The task: find, among 11 crystals that contain titanium, a crystal whose density equals 3.176 g/cm³ to within 0.200 g/cm³. PBEsol+U calculations in Quantum ESPRESSO 7.5 handle one candidate at a time.

The candidates and their known mean atomic masses:

```
candidate           mean atomic mass (u)
SrMgHfTiO6 (F-43m)                  43.4
BaTiO3 (R3m)                        46.6
TiGe2O6 (C2)                        32.1
LaTi2TaO8 (I-4m2)                   45.3
HfTiO4 (I4_1/a)                     48.4
BaSrHfTiO6 (F-43m)                  54.7
TiS2 (Fd-3m)                        37.3
Ba2HfTiO6 (Fm-3m)                   59.7
MgTiO3 (R3m)                        24.0
Ba2TiPbO6 (P4/mmm)                  62.6
Ti2SnO6 (C222)                      34.5
```

To choose candidates, we use a trend from earlier results: among crystals that contain titanium, a higher mean atomic mass mostly comes with a higher density.

The first candidate is BaSrHfTiO6, and its density comes out as 6.907 g/cm³. That is too high, so we take a crystal with a lower mean atomic mass: Ti2SnO6, with 34.5 u. It gives 2.711 g/cm³. A linear estimate from the last two results suggests a mean atomic mass of roughly 36.7 u. The closest remaining candidate is TiS2 (37.3 u), which yields 3.231 g/cm³. With this the target 3.176 g/cm³ is reached, and this crystal is our answer. The search uses three runs.